To find the uniaxial strain along z at which TaC (rock salt) attains a pressure of 27.1 GPa, within 2.0 GPa, we performed a series of r2SCAN calculations with the unnamed code. Since runs are possible only at -5.92, -4.29, +0.7 and +2.41 %, the answer is restricted to these values.

At +2.41 %, the initial run gives -7.3 GPa. It is known that stretching a crystal lowers the pressure in it. As the current result was too low, this pointed to +0.7 % as the next setting, and the run there gave -2.3 GPa.

The last step moved the value in the right direction but not far enough, so we continued to -4.29 %, which gives 17.8 GPa. Drawing a straight line through the last two points suggests that the target is reached at roughly -6.6 %. At the nearest available setting, -5.92 %, the calculation yields 26.5 GPa. The result is thus within the tolerance, and the search concluded after four runs in total.

The table below lists all of the runs described above in the order in which they were performed.

```
strain (%)  pressure (GPa)
2.41                  -7.3
0.7                   -2.3
-4.29                 17.8
-5.92                 26.5
```